A crystal with a prescribed density from among crystals of space group Pm

Among 10 crystals of space group Pm, I looked for one with a density of 4.94 g/cm³ within 0.20 g/cm³, calculating the density with PBE in CP2K for one candidate at a time.

The mean atomic mass of each candidate is already known and is listed in the table below.

<table>
<tr><th>candidate</th><th>mean atomic mass (u)</th></tr>
<tr><td>Ni3Pd2PtSiGe2</td><td>84.15</td></tr>
<tr><td>Ni3Pd2PtSi2</td><td>80.02</td></tr>
<tr><td>Pd4SiGe3</td><td>83.96</td></tr>
<tr><td>Ni3Cu3Sn2</td><td>75.52</td></tr>
<tr><td>Ba3SrZr4O12</td><td>52.82</td></tr>
<tr><td>PtRuSiGe</td><td>99.22</td></tr>
<tr><td>Nb3WSi4</td><td>71.86</td></tr>
<tr><td>ZrTi3Si3Ge</td><td>48.96</td></tr>
<tr><td>AlIn3As2P2</td><td>72.90</td></tr>
<tr><td>NbMoSi2Ge2</td><td>65.05</td></tr>
</table>

The choice of candidates was guided by earlier results for crystals of space group Pm, in which a higher mean atomic mass was mostly accompanied by a higher density.

The first candidate was Pd4SiGe3, for which I obtained a density of 8.48 g/cm³.

This is too high, so I turned to a crystal with a lower mean atomic mass: NbMoSi2Ge2, whose mean atomic mass is 65.05 u. It gave 6.80 g/cm³.

With the result too high, I selected Ba3SrZr4O12, which has a lower mean atomic mass of 52.82 u. It yielded 5.80 g/cm³.

The value exceeds the target. I therefore chose a candidate with a lower mean atomic mass, namely ZrTi3Si3Ge (48.96 u), and obtained 5.06 g/cm³.

This agrees with 4.94 g/cm³ within the tolerance, so no further candidates needed to be examined.